At which isotropic strain does the volume per atom of HgSe (zinc blende) come to 30.55 Å³, within 0.10 Å³? We determine this with r2SCAN in the unnamed plane-wave code. Only the settings 0, +0.84, +1.1 and +5.54 % are open to calculation.

The search begins at +5.54 %, where the result is 34.74 Å³. So far the result is too high, and a stretched lattice has more volume per atom. The search therefore continues with +1.1 % and obtains 30.54 Å³. This is close enough to the target of 30.55 Å³, which ends the search after two runs. An interpolation between the runs places exactly 30.55 Å³ at about +1.111 %.